Sought is the strain along [0001] under uniaxial stress that brings the density of Sc2Fe17C3 (R-3m) to 7.22 g/cm³, to within 0.01 g/cm³, as calculated with PBEsol in VASP. The setting must be one of -1.2, 0, +1.2 and +2.4 %, as no other runs are possible.

Run one is made at -1.2 % and gives 7.38 g/cm³. Here the value is too high. It is known that stretching a crystal usually lowers its density, so +1.2 % is chosen next. The run gives 7.27 g/cm³. By a linear estimate from the last two runs, the target lies near +2.3 %. The closest setting available, +2.4 %, gives 7.22 g/cm³. The search therefore ends here, after three runs, with a result close enough to 7.22 g/cm³.

For reference, here are all the runs in the sequence in which they were made.

\begin{tabular}{lr}
\hline
strain (\%) & density (g/cm³) \\
\hline
-1.2 & 7.38 \\
1.2 & 7.27 \\
2.4 & 7.22 \\
\hline
\end{tabular}